We look for a band gap of 0.997 eV, within 0.060 eV, among 10 crystals of space group Imm2 that contain nitrogen. Each candidate is calculated separately. The method is PBE, the program VASP. Before these calculations, all structures had been relaxed with r2SCAN.

For each candidate we already know the mean atomic mass:

```
candidate      mean atomic mass (u)
Hf3Si3N8                         52
Hf2Ti2NbN5                       62
Y2Sc2Ga2InN7                     44
Hf2Ti2NbC3N2                     61
NaNO2                            17
Hf2Ti2NbC2N3                     61
YSc2Ga2N5                        39
Hf2Ti2NbC4N                      61
B3PN2                            15
Lu2Sc2Ga2InN7                    57
```

We choose the next candidate with a rule from earlier results. For crystals of space group Imm2 that contain nitrogen, the band gap is mostly smaller when the mean atomic mass is higher.

The search begins with Hf3Si3N8, which gives 1.504 eV.

This lies above the target. So we move to a higher mean atomic mass. Hf2Ti2NbN5 has 62 u and gives 0.000 eV.

Linear estimate puts the mean atomic mass at about 55 u, so Lu2Sc2Ga2InN7 (57 u) is next. It gives 1.022 eV.

Lu2Sc2Ga2InN7 meets the target with 1.022 eV. The search took three runs.